# Screening crystals of four elements for a target volume per atom

We are looking for a crystal among 11 crystals of four elements whose volume per atom is 32.00 Å³, to within 0.80 Å³. Each candidate is calculated with r2SCAN in VASP 6.6.1, one after the other. The following table lists the mean atomic mass of each candidate, known before the search.

```
candidate    structure  mean atomic mass (u)
YMg2NbO6            Cc                  32.6
Ba3CaPd2O6          C2                  63.4
LiTaTeO6          Imma                  45.7
Zn2CdWO6          Imm2                  52.3
HfTa2MoC4          R3m                  85.5
Si5Ge2SnC4          R3                  37.7
AlGa2In2Sb5       Imm2                 100.5
Ca3Ag3As2P         P-6                  69.4
La2MgSiO6       P4/mmm                  42.6
Zn4Hg2TeSe5       P3m1                  98.8
Mg2Cd3HgTe6         C2                 112.7
```

Within crystals of four elements, earlier results link a higher mean atomic mass to a larger volume per atom in most cases. This relation shapes the choice of candidates. A first run for YMg2NbO6 yields 12.95 Å³. This falls short of the target. A candidate with a higher mean atomic mass is needed, and Zn4Hg2TeSe5, with a mean atomic mass of 98.8 u, gives 25.85 Å³. That is too low, so the next candidate should have a higher mean atomic mass. We chose Mg2Cd3HgTe6, whose mean atomic mass is 112.7 u, and it gives 34.78 Å³. A linear estimate from the two most recent results gives a mean atomic mass of about 108.4 u. The nearest remaining crystal is AlGa2In2Sb5, with 100.5 u, and it gives 31.45 Å³. The result lies close enough to 32.00 Å³, which makes this crystal the one we wanted. The search ended after four runs.